We seek the pressure at which K5LiSe3 (P-62m) attains a minimum direct gap of 1.55 eV to within 0.01 eV, determining it through PBE+D3(BJ) calculations in Quantum ESPRESSO. The structures had been optimised beforehand with PBE, a different method from that of the present calculations. Because runs can be performed only at 0, 1, 2 and 3 GPa, the discussion that follows is confined to these settings.

Starting at 1 GPa, one obtains 1.48 eV. Being too low, the value calls for a second run to find the direction, and at 3 GPa this yields 1.55 eV. This lies within the tolerance, and the search ended there.